Crystals that contain nitrogen: identification of a crystal with a specified shear modulus

Which of 9 crystals that contain nitrogen has a shear modulus of 167.97 GPa, within 4.00 GPa? The shear modulus is calculated with PBEsol in the unnamed code, one candidate at a time.

The formation energy of each candidate, taken from earlier calculations, is listed below.

\begin{tabular}{lrr}
\hline
candidate & structure & formation energy (eV/atom) \\
\hline
Zn2GaNO2 & Cmc2\_1 & -1.166 \\
Sc6AlN7 & C2/m & -1.920 \\
GaIn2As2N & I-4m2 & -0.034 \\
YSc3InN5 & R3m & -1.532 \\
AlIn4N5 & R3m & -0.210 \\
ZrTi3N4 & Pm-3m & -1.854 \\
Al6AsN5 & P31m & -1.147 \\
Sc2AlInN4 & R-3m & -1.235 \\
TaMoN & P3m1 & -0.577 \\
\hline
\end{tabular}

For crystals that contain nitrogen, a higher formation energy has mostly been found together with a lower shear modulus in earlier results. The next candidate was selected on this basis.

The first candidate is GaIn2As2N. Its shear modulus comes out as 33.99 GPa. This is too low, so a crystal with a lower formation energy is taken next: ZrTi3N4, with -1.854 eV/atom. It gives 185.41 GPa. From a straight line through the latest two points, a formation energy of about -1.644 eV/atom is expected. YSc3InN5 (-1.532 eV/atom) is calculated next: 127.99 GPa. Search closed without a match. From the results so far and the rule used to guide the search, the wanted crystal is expected to have a formation energy between -1.854 eV/atom and -1.532 eV/atom, but none of the untried candidates falls in that range. The closest result was obtained for ZrTi3N4, at 185.41 GPa. Runs made: three runs.